The task is to find a pressure for ZnCdO2 (R3m). At that pressure, the volume per atom should be 14.317 Å³, within 0.050 Å³. Calculations with PET-OMat-S in UPET answer this. The settings at which a calculation may be performed are restricted to 0, 2, 4, 6 and 8 GPa.

The first run is at 0 GPa. It gives 14.599 Å³. So far the result was too high. It is known that pressure lowers the volume per atom. That pointed to 4 GPa as the next setting. The run gave 14.076 Å³. Draw a straight line through the last two results. It meets the target near 2.2 GPa. The closest setting is 2 GPa, which gives 14.325 Å³. This is within the tolerance. The search ends here.